A target band gap among crystals that contain tellurium

Among 13 crystals that contain tellurium, find one with a band gap of 1.5 eV to within 0.1 eV. Each candidate needs its own HSE06 calculation in VASP. The geometries come from an earlier relaxation with r2SCAN.

We start from the mean atomic mass, which is known for all candidates:

```
candidate    structure  mean atomic mass (u)
Sc2GeTe2Se2      I-4m2                    82
SrCuTeF         P4/nmm                    74
Y2Te2O           P-6m2                    90
Ge2Sb2Te5           Cm                   114
Li2CdGeTe4       I-42m                    89
ZnAgAuGeTe4        I-4                   119
Zn2CdHg3Te6         Cm                   134
MgZnTe2          P-4m2                    86
HgPb2Te3          Immm                   166
Sc2Ge2Te3S2         Cm                    76
CuAsTe2           R-3m                    98
Ge5Te4Se        I4/mmm                    95
GaTlTeS           Fmmm                   108
```

Among crystals that contain tellurium, a higher mean atomic mass mostly goes with a smaller band gap. We use this to choose the next candidate.

MgZnTe2 comes first. Its band gap is 2.5 eV.

The result is above the target. We move to Ge2Sb2Te5, with a higher mean atomic mass of 114 u. Its result is 0.0 eV.

Drawing a straight line through the last two results suggests a mean atomic mass of about 97 u. Next is CuAsTe2, which comes nearest with 98 u. It returns 0.0 eV.

The result is below the target. We move to Li2CdGeTe4, with a lower mean atomic mass of 89 u. Its result is 1.5 eV.

That is the crystal we wanted. It took four runs.